Target: a maximum zone-centre phonon frequency without LO shift of 919 cm⁻¹ within 30 cm⁻¹, among 11 crystals of space group I4_1/amd. Each candidate was calculated individually with PET-MAD-S 1.6 using UPET. The table below lists the volume per atom of each candidate as known from earlier calculations.

\begin{tabular}{lr}
\hline
candidate & volume per atom (Å³) \\
\hline
TiO2 & 11.3 \\
MgZnCl4 & 20.6 \\
ScInN2 & 11.9 \\
BaLi4P2 & 25.2 \\
LaSi2 & 21.5 \\
MgWO4 & 12.6 \\
TiRu2 & 14.3 \\
In & 26.9 \\
La2BiTe & 35.5 \\
HfSiO4 & 10.8 \\
Sn & 27.6 \\
\hline
\end{tabular}

Earlier results for crystals of space group I4_1/amd show that those with a larger volume per atom mostly have a lower maximum zone-centre phonon frequency without LO shift. This trend guided the choice of candidates. Starting with LaSi2, the maximum zone-centre phonon frequency without LO shift comes out as 394 cm⁻¹. The value lies below the target. HfSiO4, whose volume per atom is smaller at 10.8 Å³, was calculated next and gives 1000 cm⁻¹. From a straight line through the previous two results, the target corresponds to a volume per atom of about 12.2 Å³. ScInN2, at 11.9 Å³, is nearest among those left. Its result is 507 cm⁻¹. This is below the target, so a crystal with a smaller volume per atom was chosen next: TiO2, whose volume per atom is 11.3 Å³. It gives 603 cm⁻¹. The search ended without a match. From the results obtained and the selection rule, the target crystal is expected to have a volume per atom between 10.8 Å³ and 11.3 Å³, but none of the untried candidates falls in this interval. The closest value was obtained for HfSiO4, at 1000 cm⁻¹.